It is asked at which share of Si replaced by Ta the density of SiGe (zinc blende) reaches 5.57 g/cm³, within 0.30 g/cm³. The question is answered by calculations with PBEsol in GPAW. The settings open to calculation are restricted to 0, 25, 50, 75 and 100 %.

The search is begun at 50 %, where 6.36 g/cm³ is obtained.

This value is too high. Since a single run does not show in which direction to proceed, a second run is made at 75 %. It gives 7.49 g/cm³.

From a straight line through the two most recent results, the target is expected at about 33 %. At 25 %, the closest setting available, 5.10 g/cm³ is obtained.

Neither 25 % nor 50 % gives a result within the tolerance, even though these two neighbouring settings bracket the target of 5.57 g/cm³. The closer of the two is 25 %, with 5.10 g/cm³. By linear interpolation, the target would be met at about 34 %.